**Crystals of four elements: search by density**

Among 10 crystals of four elements, one with a density of 4.9 g/cm³ (tolerance 0.2 g/cm³) is wanted. Candidates are calculated singly with PBE in VASP. Known values of the mean atomic mass for the candidates:

| candidate | structure | mean atomic mass (u) |
|---|---|---|
| NaSc2CuO4 | C2/m | 30.06 |
| RbAgGeF6 | P3m1 | 42.22 |
| ZrGeSn2O8 | I-4 | 44.11 |
| HfTiSiGe | Pmmm | 81.77 |
| VMnB2Se6 | R-3 | 60.13 |
| Hf4AlCdC2 | P-6m2 | 109.67 |
| Rb2Na2PBr | P4mm | 54.63 |
| NbAgWO6 | R3 | 53.40 |
| Li2InFeS4 | I-4m2 | 39.10 |
| Mg2Zn5SeS6 | R3m | 46.20 |

Earlier results for crystals of four elements show that those with a higher mean atomic mass mostly have a higher density. This guides the choice of the next candidate.

We start with Hf4AlCdC2. Its density comes out as 10.6 g/cm³. That is too high, so a crystal with a lower mean atomic mass comes next: Rb2Na2PBr, with a mean atomic mass of 54.63 u. It gives 2.7 g/cm³. The value falls short. HfTiSiGe, with a higher mean atomic mass of 81.77 u, is tried next and gives 8.0 g/cm³. A straight line through the two latest results suggests a mean atomic mass of about 65.90 u. The next run is for VMnB2Se6, at 60.13 u, and gives 4.9 g/cm³. With this result, the sought crystal is found and the search is complete.